### A wanted density for Ga3AlN4 (Pm), reached by changing the pressure

Search over pressure for Ga3AlN4 (Pm). Target density: 5.600 g/cm³ within 0.030 g/cm³. Each run is a MACE-MPA-0 calculation in MACE. The choice is limited to 0, 5, 10, 15 and 20 GPa. Runs at other settings are not possible.

Run 1, at 0 GPa: 5.301 g/cm³.

Pressure raises the density. The value so far is too low. So 5 GPa is tried next. It gives 5.459 g/cm³.

By a straight line through the last two results, the target lies near 9.5 GPa. 10 GPa is the closest setting available. It yields 5.601 g/cm³.

This is within the tolerance. The search ends here.

Below is the full list of runs, kept in the order they were made.

| pressure (GPa) | density (g/cm³) |
|---|---|
| 0 | 5.301 |
| 5 | 5.459 |
| 10 | 5.601 |